**Selecting from crystals that contain strontium by density of states near the Fermi level**

Target: a density of states near the Fermi level of 0.203 states/eV per atom, within 0.010 states/eV per atom. Candidates: 9 crystals that contain strontium. Method: AM05 in SIESTA, one candidate per run.

Earlier calculations provide the following values of mean nearest-neighbour distance.

| candidate | structure | mean nearest-neighbour distance (Å) |
|---|---|---|
| SrAg2Ge2 | I4/mmm | 2.72 |
| SrCd | CsCl type | 3.45 |
| SrTaO3 | cubic perovskite | 2.18 |
| SrAg4TeC | R3m | 2.61 |
| SrHg | CsCl type | 3.35 |
| SrSn2PbSe6 | Imm2 | 2.80 |
| Sr2HfRuO6 | I4/m | 2.12 |
| SrZn2Sb2 | P-3m1 | 2.83 |
| Sr2HfTaO6 | I4/m | 2.15 |

This trend holds for crystals that contain strontium in earlier results: a larger mean nearest-neighbour distance mostly means a higher density of states near the Fermi level. It guides the next choice. For SrTaO3, the first candidate, the density of states near the Fermi level is 0.220 states/eV per atom. This is too high, so a crystal with a smaller mean nearest-neighbour distance is next: Sr2HfTaO6, with 2.15 Å. It gives 0.207 states/eV per atom. It meets the target within the tolerance. The search ends after two runs.